**Screening crystals of space group Cmc2_1 for a chosen value of the minimum optical phonon frequency**

The question here is which of 8 crystals of space group Cmc2_1 has a minimum optical phonon frequency of 25 cm⁻¹, within 6 cm⁻¹. The minimum optical phonon frequency is calculated for one candidate at a time with LDA in CP2K.

Values of the mean nearest-neighbour distance, known from earlier calculations, are collected below for all candidates.

```
candidate  mean nearest-neighbour distance (Å)
In2S3                                   2.4690
MoP2                                    2.2538
GaInS3                                  2.3194
In2Te3                                  2.8016
Ti2N2O                                  1.8274
GaInSeS2                                2.3450
Si5Sn                                   2.3611
Si2N2O                                  1.6573
```

As earlier results for crystals of space group Cmc2_1 show, those with a larger mean nearest-neighbour distance tend to have a lower minimum optical phonon frequency, which serves as a guide in choosing candidates.

First, GaInS3 is calculated, giving a minimum optical phonon frequency of 43 cm⁻¹. To bring the value down, the next candidate is Si5Sn, whose mean nearest-neighbour distance is larger at 2.3611 Å. The result is 37 cm⁻¹. Too high a result points to a larger mean nearest-neighbour distance, and In2S3, at 2.4690 Å, is calculated next, yielding 40 cm⁻¹. Against the rule of thumb, In2S3 lands further from the target, which shows that mean nearest-neighbour distance alone does not decide the outcome. The search goes on. To bring the value down, the next candidate is In2Te3, whose mean nearest-neighbour distance is larger at 2.8016 Å. The result is 25 cm⁻¹. Here the tolerance is met, and this crystal is the one that was looked for.